## Matching a wanted maximum gap near the Fermi level within point defects in crystals that contain silicon

PBE calculations in CP2K, one candidate at a time, seek a maximum gap near the Fermi level of 1.37 eV (within 0.06 eV) among 11 point defects in crystals that contain silicon.

For each candidate, the distance to the site's neighbours from earlier calculations is as follows.

| candidate | crystal structure | defect | mean distance to neighbours (Å) |
|---|---|---|---|
| SiGe | R3m | Ga-doped, cell of 32 atoms | 2.42 |
| Cd4SiSnO8 | F-43m | 25% Al | 2.06 |
| Si7Ge | P-43m | Al-doped, cell of 64 atoms | 2.43 |
| YNbSi2O8 | I-4m2 | 25% Ga | 1.84 |
| Si | diamond | As-doped, cell of 32 atoms | 2.44 |
| ZnHgSiS4 | I-4 | Ge-doped, cell of 56 atoms | 2.25 |
| HfPtSi | half-Heusler | 25% Co | 2.52 |
| Si2Ge | P3m1 | As-doped, cell of 24 atoms | 2.50 |
| Si5Sn | Fmm2 | Ge-doped, cell of 36 atoms | 2.45 |
| Si4SnC5 | Cm | N-doped, cell of 30 atoms | 1.91 |
| Si2Ge3 | Cm | As-doped, cell of 30 atoms | 2.50 |

Earlier results for point defects in crystals that contain silicon show that a larger distance to the site's neighbours mostly goes with a smaller maximum gap near the Fermi level. This guides the choice among the candidates.

The first candidate is Ge-doped Si5Sn, with a maximum gap near the Fermi level of 0.28 eV. To bring the value up, Cd4SiSnO8 with 25% Al with a smaller distance to the site's neighbours (2.06 Å) is calculated next: 0.73 eV. Too low. Next is YNbSi2O8 with 25% Ga, whose distance to the site's neighbours is smaller at 1.84 Å, giving 2.30 eV. A straight line through the last two results puts the target at a distance to the site's neighbours of about 1.97 Å. Of those left, N-doped Si4SnC5 comes nearest (1.91 Å) and gives 1.03 eV. Distance to the site's neighbours of the wanted crystal, as inferred from the results and the search rule: between 1.84 Å and 1.91 Å. No untried candidate lies in this range, so the search stops here. The closest value, 1.03 eV, belongs to N-doped Si4SnC5.